## Share of Si replaced by Ge as a control parameter for the formation energy of Si5SnC6 (Cm)

The formation energy of Si5SnC6 (Cm) was calculated with UPET at the PET-OMAD-S level for several values of the share of Si replaced by Ge, until a value of 0.4789 eV/atom was reached within 0.0200 eV/atom. Only the settings 0, 20, 60, 80 and 100 % could be sampled in the calculations.

A value of 0.0881 eV/atom resulted from the initial run at 20 %. The first result is below the target, so a second point at 0 % was calculated to find the direction of change. A value of −0.0204 eV/atom was obtained. A linear estimate from the previous two runs suggests 92 %. Accordingly, 100 % was chosen as the nearest available setting, yielding 0.4685 eV/atom. Agreement within the tolerance was thereby reached after three runs, and the search was ended.